Calculations with HSE06, performed in VASP 6.6.1, are used to locate the biaxial strain in the (0001) plane at which Al3Ga2Sb4P (R3m) has a band gap of 0.608 eV, within 0.010 eV. Before these calculations, the structures were relaxed with a different method, r2SCAN. Calculations are available only at the following settings: -1, 0, +1 and +2 %.

A first calculation at 0 % yields 0.694 eV. This is too high, and a single run does not show which way to go, so a second run is made at -1 %. It gives 0.743 eV. On a linear estimate from the last two runs, the target lies near +1.8 %. The nearest setting on offer is +2 %, with a result of 0.585 eV. Since the target falls between the values found at 0 % and +2 %, a setting in between, +1 %, is tried next. The result is 0.642 eV. This search finds no suitable setting. The results for the neighbouring settings +1 % and +2 % enclose 0.608 eV, though neither comes within the tolerance. The nearer result belongs to +2 %, at 0.585 eV, and a linear interpolation between the pair meets the target at about +1.6 %.